The task is to find which of 12 crystals of three elements has a minimum direct gap of 2.661 eV, within 0.100 eV. We shall calculate the minimum direct gap with PBE+D3 in GPAW, taking one candidate after another. A separate method, PBE, was used to relax the crystal structures before these calculations were run. Before we start, here is the mean atomic mass of each candidate, which is known in advance.

<table>
<tr><th>candidate</th><th>structure</th><th>mean atomic mass (u)</th></tr>
<tr><td>MgSiN2</td><td>Pna2_1</td><td>20</td></tr>
<tr><td>Ba3BiN</td><td>P6_3/mmc</td><td>127</td></tr>
<tr><td>MgZn3O4</td><td>Pm</td><td>36</td></tr>
<tr><td>Ge2N2O</td><td>Cmc2_1</td><td>38</td></tr>
<tr><td>Al3InAs4</td><td>Pm</td><td>62</td></tr>
<tr><td>ZnHg2Se3</td><td>C2</td><td>117</td></tr>
<tr><td>AlGaO3</td><td>R-3</td><td>29</td></tr>
<tr><td>Si2SnO6</td><td>C222</td><td>30</td></tr>
<tr><td>Si2GeO6</td><td>C222</td><td>25</td></tr>
<tr><td>Na4B2O5</td><td>C2/c</td><td>18</td></tr>
<tr><td>AlGaO3</td><td>C2/m</td><td>29</td></tr>
<tr><td>AlGa5P6</td><td>P3m1</td><td>47</td></tr>
</table>

For crystals of three elements, earlier results suggest that the minimum direct gap is mostly smaller where the mean atomic mass is higher. This is our guide in choosing the next candidate.

The search starts with Al3InAs4, for which we obtain 0.996 eV. We are below the target, so we go to MgSiN2, whose mean atomic mass is lower at 20 u. This gives 4.429 eV. If we draw a straight line through the last two results, the target falls at a mean atomic mass of roughly 42 u. The closest remaining candidate is Ge2N2O (38 u), which gives 2.721 eV. That is close enough to the target of 2.661 eV, so the search ends with this crystal.